Using MS1 in VASP 6.6.1, we vary the share of Si replaced by Ge for Si2N2O (Cmc2_1) until its volume per atom comes to 12.46 Å³, within 0.09 Å³. The set of possible settings is limited to 0, 25, 50, 75 and 100 %.

Starting at 100 %, we get 13.74 Å³. Since the first run already used a setting at the edge of the range and gave too high a value, only one direction is left. The run with 50 % gives 12.82 Å³.

A straight line through the last two runs reaches the target at about 30 %. The nearest available setting is 25 %, which gives 12.40 Å³. The result lies within the tolerance, and the search is done after three runs.